The task is to pick, from 12 crystals that contain niobium, a crystal whose formation energy is -1.64 eV/atom, within 0.10 eV/atom. The formation energy is computed with PBEsol in VASP 6.6.1, one candidate after another. The mean atomic mass is already known for every candidate, as listed below.

```
candidate           mean atomic mass (u)
NbGe2 (I4/mmm)                      79.4
NbCo2 (CdI2 type)                   70.3
NbMoBr2N2 (P-6m2)                   62.8
Nb8GaNi2Si (P422)                   79.9
ZrHfNb2O8 (Pmm2)                    48.6
Hf5Nb3C8 (P4/mmm)                   79.2
Nb2MoB6 (R-3m)                      38.5
RbCaHfNbO6 (F-43m)                  49.3
Ta2NbV3N6 (P-6)                     57.6
HfNb2VC4 (R3m)                      57.9
Li4NbCu3O8 (C2/m)                   27.5
Nb3Pb (Pm-3n)                      121.5
```

Earlier results for crystals that contain niobium suggest that a higher mean atomic mass usually goes with a higher formation energy, and we use that to guide the choice.

The first candidate, Hf5Nb3C8, gives -0.88 eV/atom.

The value is above the target. A crystal with a lower mean atomic mass is needed, so I took NbMoBr2N2 (mean atomic mass of 62.8 u), and it gives -0.10 eV/atom.

With NbMoBr2N2 the value went the wrong way, contrary to the expected trend. The mean atomic mass clearly does not determine everything. Since the result is too high, I moved to a crystal with a lower mean atomic mass, namely Li4NbCu3O8 (27.5 u), which gives -1.62 eV/atom.

This crystal matches the target within tolerance, which ends the search.